**Screening of crystals that contain selenium for a target Fermi velocity**

The Fermi velocity of 11 crystals that contain selenium is computed candidate by candidate at the PBE level in GPAW until a value of 3.837 ×10⁵ m/s within 0.200 ×10⁵ m/s is obtained. The crystal structures were not relaxed in these calculations but taken from a prior relaxation with rev-vdW-DF2. The following table gives the mean atomic mass of each candidate, which is known in advance.

| candidate | structure | mean atomic mass (u) |
|---|---|---|
| ZnPbSeS | Amm2 | 95.9 |
| ZnGeSeS | Amm2 | 62.3 |
| GeSe2 | CdI2 type | 76.9 |
| Fe2SeS | P4mm | 55.7 |
| TiPbSeC | P3m1 | 86.5 |
| CdSnSe2 | P4mm | 97.3 |
| Cr2TeSe | P4mm | 77.6 |
| GePbSeC | P3m1 | 92.7 |
| FeNiSe2 | P-4m2 | 68.1 |
| Co2SeS | P4mm | 57.2 |
| ZnCdSeS | Amm2 | 72.2 |

In previous results for crystals that contain selenium, the mean atomic mass and the Fermi velocity tend to rise together, so a higher mean atomic mass is taken to indicate a higher Fermi velocity when candidates are selected. Calculation of the first candidate, Co2SeS, gives 2.173 ×10⁵ m/s. Since this result is too low, a crystal with a higher mean atomic mass is selected next: ZnCdSeS, with 72.2 u, which gives 3.793 ×10⁵ m/s. This crystal is therefore the one sought, and the search was ended after two runs.